Using UPET with PET-OMat-S, we change the share of Al replaced by Ga for AlN (rock salt) until its density lies within 0.2 g/cm³ of 5.7 g/cm³. No setting other than 0, 25, 50, 75 and 100 % can be run.

Starting point: 100 %, giving 7.1 g/cm³. Since the first run, at an extreme setting, came out too high, the search can only move in one direction. 75 % is next and yields 6.4 g/cm³. A linear estimate based on the last two runs gives about 50 %. The closest setting available is 50 %, with 5.7 g/cm³. The result is close enough to 5.7 g/cm³, and the search ends here.